Which of 13 crystals that contain selenium has a Young's modulus of 82.42 GPa, within 2.00 GPa? We calculate the Young's modulus with SevenNet-0 in SevenNet, one candidate at a time.

The table below lists the volume per atom of each candidate, taken from earlier calculations.

```
candidate,structure,volume per atom (Å³)
Mg4CuSe5,I4/mmm,20.360
Ge3Se5O,P1,26.723
Cd4TeSeS2,Amm2,29.529
V4AlSe8,F-43m,20.907
Cd4SeS3,P-43m,27.163
Th4SeS3O4,I4mm,18.361
MgZn3Se4,P3m1,24.465
Li6Hf2Se7,C2/c,21.547
Eu2TeSe,R-3m,32.329
Li2MgSnSe4,Pc,26.469
Mg4Te2SeS,Pm,29.354
Ag2HgGeSe4,I-42m,27.719
BaPbSeS,R3m,31.981
```

When we look at earlier results for crystals that contain selenium, a larger volume per atom tends to go with a lower Young's modulus. That gives us a sensible way to choose.

First up is BaPbSeS, for which we obtain 38.85 GPa.

The result is below the target. Following the rule of thumb, we move to a smaller volume per atom and choose MgZn3Se4 (24.465 Å³), which gives 55.16 GPa.

To bring the value up toward the target, we try Mg4CuSe5, with a smaller volume per atom of 20.360 Å³. The result is 73.90 GPa.

If the volume per atom and the result were linked by a straight line, the target would sit at about 18.494 Å³. We choose Th4SeS3O4, whose volume per atom of 18.361 Å³ is closest, and get 133.49 GPa.

The search is now finished, and it has not found the crystal we were after. From the rule behind the search and the values computed so far, the volume per atom should fall between 18.361 Å³ and 20.360 Å³. Checking the remaining candidates shows that none of them is in this range. The nearest result came from Mg4CuSe5, at 73.90 GPa.